Finding the pressure at which the change in volume per atom of SnS2 (CdI2 type) is -6.7 %, within 0.4 %, took several PET-MAD-S 1.6+D3(BJ) calculations in UPET 0.3.1, which I describe below. Bear in mind that the calculations can be set up at 1.5, 3, 4.5 and 6 GPa and at no other settings.

The first setting was 1.5 GPa, with a result of -4.0 %. Because the run at the end of the range already gave too high a value, the remaining candidates all lay on one side of it. Of those, 4.5 GPa was next, and it gave -9.3 %. From a linear estimate based on the last two runs, the target should lie near 3.0 GPa, so I went to the nearest available setting, 3 GPa, and got -6.9 %. Since this lies within the tolerance, the search was complete after three runs.